**Ru (hcp): matching a target basal-plane Drude plasma energy through the pressure**

The task was to find the pressure that brought the basal-plane Drude plasma energy of Ru (hcp) to 8.751 eV, within 0.010 eV. Each run was an r2SCAN calculation done in the unnamed code. We restricted ourselves to 0, 2.5, 5, 7.5 and 10 GPa, because no calculations could be carried out at any other setting.

As a starting point we chose 0 GPa. The result was 8.623 eV. We had started at one end of the range, and the result there was already too low. Because no setting lay further out on that side, the search could only continue in the other direction. The next run used 5 GPa and returned 8.747 eV. This was within the tolerance, so the search stopped here.